## Searching among crystals of three elements for a given elastic constant C13

Among 9 crystals of three elements, which reaches an elastic constant C13 of 67.78 GPa to within 3.00 GPa? UPET calculations with PET-OMAD-S, one candidate at a time, will tell.

The mean nearest-neighbour distance of each candidate is known from earlier calculations:

| candidate | mean nearest-neighbour distance (Å) |
|---|---|
| HfNbC2 (P-6m2) | 2.280 |
| HfNb4N5 (I4/m) | 2.168 |
| NiCuSb2 (P-3m1) | 2.567 |
| NaAlSi (P4/nmm) | 2.745 |
| WAsSe4 (I4_1/a) | 2.578 |
| InCuAg2 (P3m1) | 2.726 |
| MgHg2Te3 (I-4m2) | 2.803 |
| LaY4Mg5 (P4/mmm) | 3.268 |
| HfV4Si3 (I4/mcm) | 2.452 |

Earlier results for crystals of three elements show that those with a larger mean nearest-neighbour distance mostly have a lower elastic constant C13. This guides the choice of candidates. We start with HfNbC2 and obtain 118.33 GPa. Since that is too high, NaAlSi, with a larger mean nearest-neighbour distance of 2.745 Å, is next. Result: 19.06 GPa. The linear estimate is a mean nearest-neighbour distance of about 2.517 Å. Of the remaining candidates, NiCuSb2 comes closest with 2.567 Å, and it gives 68.75 GPa. That is the crystal sought. Search complete after three runs.